The task is to find, among 11 crystals that contain indium, a crystal with a band gap of 0.19 eV, to within 0.03 eV, calculating one candidate at a time with PBE in Quantum ESPRESSO 7.5. The table below gives the mean atomic mass, which we already have for each candidate.

| candidate | structure | mean atomic mass (u) |
|---|---|---|
| InNi4Si | P-6m2 | 62.95 |
| Sc3InBN5 | R3m | 33.05 |
| AlIn5P6 | Pm | 65.58 |
| Y6ScInN8 | C2/m | 50.33 |
| In3AuSn | Cm | 132.03 |
| GaInAsN | R3m | 68.37 |
| AlIn5As6 | Cm | 87.55 |
| Zn2InCuSe4 | I-42m | 78.13 |
| Mg3In2N4 | C2/c | 39.84 |
| Ga3In2As3N2 | Imm2 | 69.16 |
| Y2Hf2InN5 | R-3m | 71.96 |

We lean on earlier results for crystals that contain indium here, which show that those with a higher mean atomic mass mostly have a smaller band gap. The first calculation is for AlIn5P6, and the result is 0.74 eV. The result is too high, so a crystal with a higher mean atomic mass comes next: AlIn5As6, with a mean atomic mass of 87.55 u. It gives 0.00 eV. Drawing a straight line through the last two points, the target should sit near a mean atomic mass of 81.91 u. The closest remaining candidate is Zn2InCuSe4, at 78.13 u, which gives 0.17 eV. With that result, close to 0.19 eV, this crystal is the one the search was looking for.